Finding a crystal with a given longitudinal speed of sound among crystals that contain titanium

This page records a search among 11 crystals that contain titanium for a longitudinal speed of sound of 8.2 km/s, with a tolerance of 0.1 km/s. Each candidate is calculated in turn with PBEsol in the unnamed plane-wave code. The volume per atom of each candidate is already known from earlier calculations and is listed below.

```
candidate,structure,volume per atom (Å³)
BaTiO3,cubic perovskite,12.513
TiMoSi,Fmmm,14.545
ScTi5,P-62m,17.628
Sr2TiNbO6,P4/mmm,12.414
TiTaNb2C4,P2/m,10.735
ZrTi2WC4,I-4m2,10.605
TiSnPb2O6,P4mm,13.163
TiNbB,P3m1,14.042
HfTiAl4,F-43m,16.344
Ti5Ni3,P4/mmm,13.915
Ti6CoNi2W3,Cmmm,14.305
```

In earlier work on crystals that contain titanium, the longitudinal speed of sound has generally been lower where the volume per atom is larger, so we pick candidates with that in mind.

A first calculation, for HfTiAl4, yields a longitudinal speed of sound of 6.7 km/s. Too low, then, so we look for a smaller volume per atom and pick Ti5Ni3 (13.915 Å³). The result is 6.0 km/s. The result for Ti5Ni3 has moved away from the target, against the rule of thumb, so the volume per atom is clearly not all that counts. The search continues. Since the value is too low, a crystal with a smaller volume per atom comes next. That is ZrTi2WC4, at 10.605 Å³, and it yields 8.3 km/s. This is the crystal we were looking for, so the search ends here.